Among 8 crystals of space group I-42d, we calculate the band gap of one candidate at a time with LDA in SIESTA, looking for one within 0.040 eV of 0.203 eV. The atomic positions and cell shapes come from an earlier relaxation with HSE06.

The mean atomic mass of every candidate is already known:

```
candidate  mean atomic mass (u)
CdGeP2                       62
GaAgTe2                     108
ScCuS2                       43
GaCuS2                       49
GaCuTe2                      97
GaAlAs2                      62
AlAgSe2                      73
ScAgS2                       54
```

For crystals of space group I-42d, earlier results show that mean atomic mass and band gap tend to move in opposite directions: a higher mean atomic mass mostly means a smaller band gap. We use this to pick the next candidate.

The first candidate is GaAlAs2, with a band gap of 1.154 eV. The result is above the target, so we turn to a crystal with a higher mean atomic mass, namely GaAgTe2 (108 u), which gives 0.216 eV. That settles it: this crystal is the one we were after.